For SnO2 (rutile), the minimum direct gap is to be brought to 2.79 eV, within 0.02 eV, by varying the biaxial strain in the (001) plane. Calculations with HSE06@PBE in GPAW supply the values. The crystal structures were relaxed beforehand with LDA. No setting other than 0, +1, +2 and +3 % is available for a run.

At 0 %, the starting point, the result is 3.01 eV.

A value too high at the extreme setting leaves settings on one side only. Of these, +2 % comes next. Its result is 2.79 eV.

With the target at 2.79 eV, the result falls within the tolerance. The search therefore stops.